At which share of Ta replaced by Hf does the lattice parameter a of Ta2AsP (Imm2) reach 3.399 Å, within 0.001 Å? This section answers the question with PBE calculations in the unnamed plane-wave code. Calculations are available only at 0, 5.56, 10 and 25 %.

Beginning at 10 %, the calculation returns 3.390 Å. This is too low, and a single run does not show which direction raises it, so a second run is made at 0 %. It gives 3.378 Å. Since the step took the result further from the target, the next run goes the opposite way, to 25 %. The result is 3.399 Å. The result is close enough to 3.399 Å to lie within the tolerance, so the search stops here.